For 10 films with (110) faces, the surface energy is computed candidate by candidate with PBEsol in VASP 6.6.1 until one reaches 0.588 J/m² within 0.060 J/m².

The mean nearest-neighbour distance of the candidates, known from previous calculations, is listed below.

```json
[
  {"candidate": "InN(110)", "crystal structure": "zinc blende", "film": "3.5 Å", "mean nearest-neighbour distance (Å)": 2.0491},
  {"candidate": "Hf3C2N(110)", "crystal structure": "I4/mmm", "film": "9.1 Å", "mean nearest-neighbour distance (Å)": 2.2144},
  {"candidate": "SrCd(110)", "crystal structure": "CsCl type", "film": "8.4 Å", "mean nearest-neighbour distance (Å)": 3.3795},
  {"candidate": "K3Sb(110)", "crystal structure": "Fm-3m", "film": "11.9 Å", "mean nearest-neighbour distance (Å)": 3.5074},
  {"candidate": "MgSc(110)", "crystal structure": "CsCl type", "film": "7.6 Å", "mean nearest-neighbour distance (Å)": 3.0317},
  {"candidate": "TiNb(110)", "crystal structure": "I4_1/amd", "film": "9.1 Å", "mean nearest-neighbour distance (Å)": 2.6807},
  {"candidate": "LaZn2(110)", "crystal structure": "Imma", "film": "3.9 Å", "mean nearest-neighbour distance (Å)": 2.7113},
  {"candidate": "ZnO(110)", "crystal structure": "zinc blende", "film": "9.7 Å", "mean nearest-neighbour distance (Å)": 1.9246},
  {"candidate": "NaCl(110)", "crystal structure": "rock salt", "film": "11.9 Å", "mean nearest-neighbour distance (Å)": 2.7378},
  {"candidate": "NaBi(110)", "crystal structure": "P4/mmm", "film": "9.6 Å", "mean nearest-neighbour distance (Å)": 3.2515}
]
```

Previous results for films with (110) faces establish a tendency for the surface energy to be lower where the mean nearest-neighbour distance is larger. The search makes use of this.

Initial candidate: MgSc(110), with 1.177 J/m².

Since the result is too high, the next candidate has a larger mean nearest-neighbour distance. K3Sb(110), with 3.5074 Å, gives 0.254 J/m².

A straight line through the last two results places the target at a mean nearest-neighbour distance of about 3.3353 Å. The closest remaining candidate is SrCd(110) (3.3795 Å), which gives 0.613 J/m².

With this result, the crystal matching the target of 0.588 J/m² is found.